## The strain along [11-20] under uniaxial stress at which AlN (wurtzite) attains a specified mean nearest-neighbour distance

For AlN (wurtzite), the question is which strain along [11-20] under uniaxial stress yields a mean nearest-neighbour distance of 1.890 Å, within 0.001 Å. The answer is sought through MEAM calculations performed with LAMMPS 22 Jul 2025. Calculations are available only at the following settings: -2.4, -1.6, -0.8 and 0 %.

Starting at 0 %, the value obtained is 1.893 Å.

At this stage the result is too high. It is known that stretching a crystal usually moves its atoms apart. The search therefore moves to −0.8 %, where the value is 1.890 Å. This meets the target within the tolerance. The search concludes after two runs.